## Exercise: choosing from crystals of three elements by effective electron mass

The exercise asked which of 13 crystals of three elements had an effective electron mass of 0.653 mₑ, within 0.020 mₑ. The effective electron mass was calculated with LDA in PySCF, one candidate at a time. The structures used here had first been relaxed with a different method, rev-vdW-DF2. The table below lists the minimum direct gap of each candidate, taken from earlier calculations.

| candidate | structure | minimum direct gap (eV) |
|---|---|---|
| Ge8Se7S | Cm | 0.837 |
| CdPbBr4 | P2/m | 2.849 |
| SnPbCl4 | C2/m | 2.574 |
| Ge4Se3S | Pm | 0.917 |
| PtSn3Se8 | C2/m | 0.677 |
| LiBiO2 | P4mm | 1.641 |
| CdSnCl4 | C2/m | 3.043 |
| Ge2SeS | P2_1/m | 0.974 |
| Sc2Ge2Te5 | P-3m1 | 0.567 |
| Sn4SeS3 | Pm | 0.798 |
| WMoSe4 | P-6m2 | 1.261 |
| MgSnS2 | P4mm | 0.995 |
| B2PN | P-6m2 | 0.513 |

Earlier data on crystals of three elements showed a larger minimum direct gap mostly paired with a larger effective electron mass. The next candidate was chosen with this in mind.

For the first candidate, Sn4SeS3, the calculation gave 0.198 mₑ.

The value lay below the target, so the search moved to a larger minimum direct gap. For CdPbBr4, with 2.849 eV, the calculation gave 0.644 mₑ.

This crystal met the target within the tolerance, and the search ended after two runs.